At which strain along [100] under uniaxial stress would the volume per atom of Y5Mo2O12 (C2/m) come to 13.717 Å³, within 0.010 Å³? We answered this with SevenNet-0 runs in SevenNet 0.13.0. The search was limited to the settings for which runs were possible, namely -1.5, 0, +1.5 and +3 %.

The first run, at 0 %, gave 13.649 Å³. The result so far was too low. It is known that stretching a crystal usually gives it more volume, so +1.5 % was chosen next and gave 13.723 Å³. At +1.5 %, with 13.723 Å³, the target of 13.717 Å³ was met. The search took two runs.